I want to find the strain along [1-100] under uniaxial stress at which InN (wurtzite) has a density of 6.819 g/cm³, to within 0.007 g/cm³. The runs use r2SCAN in VASP. The calculations can be set up at -1.5, 0, +1.5 and +3 %, and at no other settings.

Starting at +3 %, the calculation gives 6.765 g/cm³.

The value so far is too low. Since stretching a crystal usually lowers its density, the next run moves to 0 %, which gives 6.839 g/cm³.

A linear estimate from the last two points puts the target near +0.8 %. I run at +1.5 %, the closest setting, and get 6.802 g/cm³.

The search ends without a match. The target of 6.819 g/cm³ lies between the results of 0 % and +1.5 %, which are neighbours among the available settings, yet both fall outside the tolerance. +1.5 % comes closest, at 6.802 g/cm³. Interpolating linearly between the two gives about +0.8 % for the target.